Selection of a crystal with a target formation energy from crystals of space group Pm

To find which of 13 crystals of space group Pm has a formation energy of -1.776 eV/atom within 0.100 eV/atom, calculations with SevenNet-0+D3(BJ) in SevenNet were carried out candidate by candidate. The mean atomic mass of each candidate is already known and is listed below.

| candidate | mean atomic mass (u) |
|---|---|
| LaLuY2O6 | 58.77 |
| Sb4SeS3I4 | 97.48 |
| Sb2AsPO8 | 39.78 |
| MgCd2HgTe4 | 120.01 |
| CdHg5SeS5 | 112.89 |
| Bi3SbTe6 | 151.43 |
| Bi4Sb4Te3Se3S6 | 106.75 |
| KLaHfTiO6 | 50.04 |
| Ta3NbAs4O20 | 44.84 |
| HfTiBrN2Cl | 61.62 |
| Al5Ga3N8 | 28.51 |
| TaNb3As4O20 | 38.55 |
| ZnSnF6 | 37.26 |

Earlier results for crystals of space group Pm show that those with a higher mean atomic mass mostly have a higher formation energy. This relation was used to guide the choice of candidates. The first candidate is Sb4SeS3I4, whose formation energy was calculated as -0.543 eV/atom. The target having been exceeded, KLaHfTiO6 was chosen for its lower mean atomic mass of 50.04 u. Its calculation gave -3.290 eV/atom. A straight line through the last two results places the target at a mean atomic mass of about 76.19 u. Of the remaining candidates, HfTiBrN2Cl comes nearest (61.62 u), and it gave -1.773 eV/atom. This crystal was therefore identified as the one sought, after three runs.